One candidate at a time, the maximum zone-centre phonon frequency without LO shift of 10 crystals that contain tungsten is calculated with rev-vdW-DF2 in VASP 6.6.1 until one lies within 9 cm⁻¹ of 300 cm⁻¹. Each candidate's bulk modulus, known from earlier calculations, appears in the following table.

| candidate | structure | bulk modulus (GPa) |
|---|---|---|
| WTe2 | P6_3/mmc | 40.4 |
| CrWSe4 | P-6m2 | 49.1 |
| ReWTe4 | P-6m2 | 33.1 |
| WMoTeS3 | Pm | 50.3 |
| WMoS4 | P-6m2 | 58.8 |
| WMo3S8 | P-6m2 | 58.3 |
| WMoTe2S2 | P-6m2 | 50.6 |
| WMo3Te6Se2 | P-6m2 | 42.1 |
| WSnSe4 | P-6m2 | 38.1 |
| W3TeSe2S3 | Cm | 52.5 |

Earlier results for crystals that contain tungsten show that those with a higher bulk modulus mostly have a higher maximum zone-centre phonon frequency without LO shift, and this guides the choice.

1. The search opens with WMoS4, which gives 460 cm⁻¹.
2. With the result too high, WMo3Te6Se2 is chosen for its lower bulk modulus of 42.1 GPa. It yields 310 cm⁻¹.
3. The last two results, joined by a straight line, point to a bulk modulus near 41.0 GPa. Next is WTe2, whose bulk modulus of 40.4 GPa is closest, and it gives 239 cm⁻¹.

After three runs, the screen ends without a match. Going by the results so far and the rule that guided the search, the wanted crystal should have a bulk modulus between 40.4 GPa and 42.1 GPa, yet none of the untried candidates falls in that range. The closest result was that of WMo3Te6Se2, with 310 cm⁻¹.